# Finding a target mean nearest-neighbour distance among crystals of space group P-6m2 that contain iridium

The target is a mean nearest-neighbour distance of 2.44 Å, with a tolerance of 0.01 Å. The candidates are 11 crystals of space group P-6m2 that contain iridium. The mean nearest-neighbour distance comes from PBE calculations in GPAW 26.7.0, one crystal at a time.

Known values of mean atomic mass for the candidates:

```
candidate	mean atomic mass (u)
Mn6AuIr	90
CuIr3	160
Ir4SiGe	145
Ir3Mo	168
Al6CuIr	52
TiIr6SiGe5	122
Ir6GePb	179
Mn3Al3IrSn	70
Al5CuIr	56
LuYIr6BC3	122
Al3Cu3Ir2	82
```

Among crystals of space group P-6m2 that contain iridium, those with a higher mean atomic mass mostly have a larger mean nearest-neighbour distance. The search uses this as a guide.

The first candidate is TiIr6SiGe5. Its mean nearest-neighbour distance comes out at 2.52 Å. This is too high. A crystal with a lower mean atomic mass is next: Mn6AuIr, with 90 u. It gives 2.44 Å. The search ends with this crystal, after two runs. Its result is within the tolerance.